Runs with PBEsol in Quantum ESPRESSO are used to find the strain along [100] under uniaxial stress that brings the density of TiNbSi2Ge2 (C2) to 6.415 g/cm³, within 0.004 g/cm³. The choice is limited to -1, -0.5, 0, +0.5 and +1 %, since runs are possible only there.

Starting at 0 %, the value is 6.373 g/cm³. The value so far is too low. Since stretching a crystal usually lowers its density, the next setting is -0.5 %, which gives 6.394 g/cm³.

A linear estimate from the last two runs puts the target near -1.00 %. The closest available setting is -1 %, which gives 6.415 g/cm³. The result is within the tolerance, and no further run is needed.